Candidates: 15 crystals that contain boron. The refractive index at 589 nm of each is calculated in turn with r2SCAN in VASP until one reaches 2.526 within 0.050. Known band gaps of the candidates, from earlier calculations, are as follows.

\begin{tabular}{lrr}
\hline
candidate & structure & band gap (eV) \\
\hline
Al3B3SbP2N3 & P31m & 0.88 \\
NaAl2Ag3B2S8 & C2 & 2.65 \\
Na2AlBS4 & I-4 & 4.17 \\
Mg3BN3 & P4/mmm & 0.63 \\
ScB3N4 & P-43m & 3.32 \\
NaAlAgBS4 & I-4 & 2.75 \\
CuBSeS & P-4 & 1.84 \\
Na3Al2AgB2S8 & C2 & 3.14 \\
GaBSbAs & Pmm2 & 0.00 \\
V3B2 & P4/mbm & 0.00 \\
CuBSe2 & I-42d & 1.72 \\
AlAg2BS4 & I-4 & 2.56 \\
BAs & zinc blende & 1.38 \\
CuBSeS & I2\_12\_12\_1 & 1.85 \\
BP & zinc blende & 1.44 \\
\hline
\end{tabular}

The choice of candidate follows a trend seen in earlier results for crystals that contain boron. There, a larger band gap mostly comes with a lower refractive index at 589 nm. The search starts with NaAlAgBS4, which gives 2.448. To raise the value, a crystal with a smaller band gap is taken: AlAg2BS4, at 2.56 eV. Its result is 2.660. To bring the value down, a crystal with a larger band gap is taken: NaAl2Ag3B2S8, at 2.65 eV. Its result is 2.554. This is the crystal sought, and the search ends.